### The lattice parameter a of NiSi2 (fluorite) and the share of Ni replaced by Pt that delivers it

The question is simple: for which share of Ni replaced by Pt does the lattice parameter a of NiSi2 (fluorite) come to 5.4803 Å, within a margin of 0.0200 Å? Calculations with PET-OMAD-S in UPET 0.3.1 supply the answer. The choice is limited, as the calculations can be carried out only at 0, 25, 50, 75 and 100 %.

Starting at 0 %, we obtain 5.3944 Å.

The search began at an extreme setting, and the result came out too low. That leaves settings on one side only. Trying 25 % next gives 5.4929 Å. The result is within the tolerance, so the search finishes after two runs.